**Isotopically pure lattice thermal conductivity at 300 K among crystals of space group P3m1 that contain nitrogen**

Among 10 crystals of space group P3m1 that contain nitrogen, one with an isotopically pure lattice thermal conductivity at 300 K of 148.4 W/(m K), within 6.0 W/(m K), was sought. Candidates were calculated one after another with PET-MAD-S 1.6, using UPET. For all candidates, the mean atomic mass was known beforehand:

```
candidate  mean atomic mass (u)
GaIn5N6                   60.66
ScGaInN3                  45.25
Al2GaInN4                 36.82
ScGa5N6                   39.80
Ga3AlN4                   36.52
ScAlGaN3                  30.61
ScAl5N6                   21.99
AlB3N4                    14.43
AlIn3N4                   53.43
Al3InN4                   31.47
```

Among crystals of space group P3m1 that contain nitrogen, a higher mean atomic mass had mostly gone with a lower isotopically pure lattice thermal conductivity at 300 K in earlier results. The choice was guided by this.

First, ScGaInN3 was taken, giving an isotopically pure lattice thermal conductivity at 300 K of 5.5 W/(m K). Too low. The search moved to a lower mean atomic mass and chose AlB3N4, at 14.43 u, which gave 173.7 W/(m K). A straight line through the last two results put the target at a mean atomic mass of about 19.07 u. Of the remaining candidates, ScAl5N6 came nearest, at 21.99 u, and it gave 97.2 W/(m K). After three runs, the search ended without a match. The results so far and the rule that guided the search placed the mean atomic mass of the wanted crystal between 14.43 u and 21.99 u, but none of the untried candidates fell in that range. The closest result was that of AlB3N4, at 173.7 W/(m K).